The density of states near the Fermi level of ZrTiN2 (R-3m) depends on the thickness of a film with (11-20) faces, and PBEsol runs in Quantum ESPRESSO are used to find where it reaches 0.498 states/eV per atom, within 0.008 states/eV per atom. Runs are available only at the following settings: 4.7, 6.2, 7.8 and 9.3 Å.

A first calculation at 4.7 Å gives 0.534 states/eV per atom.

With the first run at an end of the range and its value too high, only one direction is left to explore. The workflow continues with 6.2 Å: 0.495 states/eV per atom.

That lies within the tolerance, which ends the search.